The task is to find, among 13 crystals of space group R3m, a crystal with a volume per atom of 27.2 Å³, give or take 0.6 Å³. Calculations with GFN1-xTB, carried out in tblite 0.8.0, are made for one candidate after another. Each candidate's mean atomic mass, known beforehand, appears in the table that follows.

| candidate | mean atomic mass (u) |
|---|---|
| Ga2In5SbAs6 | 91.77 |
| Ga2In3P5 | 63.88 |
| AlGa2InAs4 | 72.62 |
| Si7SnC8 | 25.71 |
| B5SbAs2P2 | 38.76 |
| Al7InP8 | 34.47 |
| Ga6BiPO14 | 40.10 |
| AlInP2 | 50.94 |
| In7AsP6 | 76.04 |
| Al6GaP7 | 32.03 |
| ZrSi8SnC10 | 27.74 |
| Al4AsP2N | 32.35 |
| MoSe2 | 84.63 |

Since earlier results for crystals of space group R3m show that a higher mean atomic mass mostly goes with a larger volume per atom, the mean atomic mass of each candidate serves as a guide in choosing which one to try.

The search begins with Ga2In3P5, which yields 24.6 Å³. Because the last value is too low, the next candidate should have a higher mean atomic mass. In7AsP6, at 76.04 u, is chosen and yields 26.8 Å³. This crystal is therefore the one the search was looking for.